The aim of this part was to find the biaxial strain in the (11-20) plane at which the density of Ga5Sb2As3 (R3m) reached 4.89 g/cm³, within 0.01 g/cm³. To answer this, calculations were run with PET-OMat-S in UPET. For this question, the available settings were 0, +1.2, +2.4 and +3.6 %, and each run used one of these values.

At 0 %, the first calculation gave 5.16 g/cm³. At this point the value was too high. From physics, stretching a crystal usually lowers its density. Following this, +1.2 % was run next and gave 5.07 g/cm³. A linear estimate from the last two runs put the target at about +3.6 %. The closest setting available was +3.6 %, and the run there gave 4.89 g/cm³. The result was within the tolerance, and the search ended here after three runs.